Using PBE in Quantum ESPRESSO, we searched for the biaxial strain in the (001) plane that brings the mean nearest-neighbour distance of HfTiPb2O6 (I4/m) to 2.1223 Å, with a tolerance of 0.0010 Å. Only the settings -2.25, -1.5, -0.75 and 0 % were available for runs, and no values between them have been computed.

The first run, at -2.25 %, gave 2.1158 Å. Since stretching a crystal usually moves its atoms apart, and the value found so far was too low, the search shifted to -1.5 %, where the result was 2.1218 Å. This lies within the tolerance, so the search ended here after two runs.